Share of Li replaced by Na as a means of setting the mean nearest-neighbour distance of Li2Se (antifluorite)

At which share of Li replaced by Na does the mean nearest-neighbour distance of Li2Se (antifluorite) come to 2.711 Å, within 0.040 Å? This question is addressed by PET-OMAD-S calculations performed with UPET. No settings other than 0, 12.5, 50, 87.5 and 100 % were included in the calculations.

A first run is performed at 50 % and gives 2.785 Å. As the result lies above the target and the direction of change is not yet known, a second calculation is carried out at 0 %. It gives 2.575 Å.

As the target is enclosed by the runs at 0 % and 50 %, we proceed to 12.5 %, between them, and obtain 2.599 Å. The target of 2.711 Å lies between the results for the adjacent settings 12.5 % and 50 %, yet neither falls within the tolerance. The closer of the two is 50 %, at 2.785 Å, and linear interpolation places the target at approximately 35 %.